Li4AgBr5 (I4/mmm): lattice parameter a against pressure

At which pressure does the lattice parameter a of Li4AgBr5 (I4/mmm) reach 3.875 Å, to within 0.003 Å? Calculations with PET-MAD-S 1.6 in UPET 0.3.1 answer this. Runs are possible only at 0, 0.5, 1 and 2 GPa.

Starting at 0 GPa, the value comes out at 3.944 Å. 1 GPa is tried next because the value so far is too high and pressure usually shortens the lattice parameters. The result is 3.907 Å. A straight line through the last two runs reaches the target at about 1.86 GPa. The nearest available setting, 2 GPa, gives 3.874 Å. That meets the target of 3.875 Å within the tolerance, so no further runs are needed.